### Which of the films that contain silicon has the wanted ionisation energy

Using PBE in ABINIT 10.8.3, we calculate the ionisation energy of 10 films that contain silicon one at a time until one lies within 0.1 eV of 8.9 eV. Previous calculations provide the band gap of each candidate. The table lists them.

```
candidate       crystal structure                    film  band gap (eV)
Si2GeSn(11-20)                R3m         8.2 Å, H-capped           1.13
Si2GeN4(010)               P2_1/m                   6.0 Å           1.56
SiO2(100)                  rutile                   4.2 Å           4.61
Si3Sn(100)                   Fmm2         8.1 Å, H-capped           1.19
ZrSiO4(110)                 F-43m                  11.7 Å           0.98
ZrSiC2(10-10)              P6_3mc                   8.8 Å           0.47
LiSi2N3(110)                    –  9 Å, Li at the surface           3.60
Si2SnO6(001)                    –  8 Å, Sn at the surface           0.23
HfSi2O6(001)                    –  8 Å, Hf at the surface           1.01
Si2Ge(010)                   Imm2        17.7 Å, H-capped           0.79
```

Earlier results for films that contain silicon suggest a rule. Those with a larger band gap mostly show a higher ionisation energy, and this steers the choice. For Si2SnO6(001), the first candidate, the calculation gives 4.7 eV. We need a higher value and therefore a larger band gap. The next candidate, SiO2(100) (4.61 eV), yields 8.9 eV. The result for SiO2(100) is 8.9 eV. This meets the target, and the search is complete.